Calculations with PBEsol, run in VASP 6.6.1, can tell us at which pressure the density of GeTe (R3m) comes to 6.3 g/cm³, within a tolerance of 0.1 g/cm³. Only the following settings can be computed: 0, 1.5, 3 and 6 GPa.

A first calculation at 3 GPa yields 6.7 g/cm³. With the current result too high, physics offers a clear hint: pressure raises the density. Following that hint, the search moves to 0 GPa, which gives 6.3 g/cm³. The target of 6.3 g/cm³ has now been reached closely enough, and the search finishes after two runs.